The question here is at which pressure the lattice parameter c of RbNaO (P4/nmm) reaches 6.25 Å, within 0.01 Å. We answer it with WC calculations in SIESTA. The available settings are limited to 0, 1.5, 3 and 6 GPa.

The first calculation is done at 0 GPa. It comes out at 6.43 Å.
Our current value is too high, and pressure usually shortens the lattice parameters. The search therefore moves to 1.5 GPa, which gives 6.37 Å.
We are heading in the right direction, just not far enough yet. At 3 GPa the result is 6.33 Å.
From a straight line through the previous two runs, the estimate is about 6.0 GPa. The next run is at 6 GPa, as near to it as we can get, giving 6.25 Å.
This lies within the tolerance around the target of 6.25 Å, and the search stops after four runs.